At which pressure does La2CoNi (R3m) have a density of 7.04 g/cm³, within 0.05 g/cm³? We answer this question with PBE calculations in VASP. The calculations are possible at 0, 2, 4 and 6 GPa and at no other setting.

The search starts at 0 GPa, where the result is 6.33 g/cm³. The current value is too low, and pressure raises the density. The next setting is therefore 2 GPa. It returns 6.69 g/cm³. A linear estimate from the last two points puts the target at about 3.9 GPa. The closest setting available is 4 GPa, and it yields 7.04 g/cm³. The run at 4 GPa gives 7.04 g/cm³ and so meets the target. In all, we make three runs.